Which of 10 films with (11-20) faces has an ionisation energy of 5.1 eV, within 0.1 eV? The ionisation energy is calculated for one candidate at a time with PBE+D3(BJ) in SIESTA 5.4.2. Structures had previously been relaxed with PBEsol.

The band gap of each candidate, known from earlier calculations, is listed below.

| candidate | crystal structure | film | band gap (eV) |
|---|---|---|---|
| Mg3ZnSe4(11-20) | R-3m | 9.6 Å | 0.762 |
| Be2CdHgS4(11-20) | P3m1 | 7.5 Å | 2.057 |
| Al2GaSb3(11-20) | – | 9 Å, Sb at the surface | 0.698 |
| GaInN2(11-20) | P3m1 | 10.1 Å | 0.851 |
| GaInSb2(11-20) | P3m1 | 8.9 Å | 1.029 |
| Ga2InP3(11-20) | P3m1 | 3.9 Å | 1.881 |
| LiAlO2(11-20) | R-3m | 5.6 Å | 3.551 |
| Al2GaIn2As5(11-20) | R3m | 8.3 Å | 1.193 |
| Al4Ga2Bi3Sb3(11-20) | – | 9 Å, Bi at the surface | 0.537 |
| GaAlAs2(11-20) | P3m1 | 16.0 Å | 1.195 |

In earlier results for films with (11-20) faces, those with a larger band gap mostly showed a higher ionisation energy. Candidates are chosen with this in mind.

Calculation begins with GaInSb2(11-20), whose ionisation energy is 4.6 eV. Since the value is too low, Ga2InP3(11-20) follows, with its larger band gap of 1.881 eV. The result is 5.4 eV. To lower the result, GaAlAs2(11-20), with a smaller band gap of 1.195 eV, is calculated next: 5.0 eV. This crystal is therefore the one sought, and the search ends.